### Target net spin moment per atom of HfCoSi (half-Heusler): search over biaxial strain in the (110) plane

Sought: the biaxial strain in the (110) plane at which HfCoSi (half-Heusler) has a net spin moment per atom of 0.13 μB, within 0.01 μB. Calculated with LDA in SIESTA. Structures were relaxed beforehand with PBEsol. The settings open to calculation are -2.25, -1.5, -0.75 and 0 %, and no others.

A first run at 0 % yields 0.17 μB.

Run one, at the limit of the range, gave too high a value, which leaves the settings on one side. Of these, -1.5 % is next and yields 0.13 μB.

This is within the tolerance. The search is complete after two runs.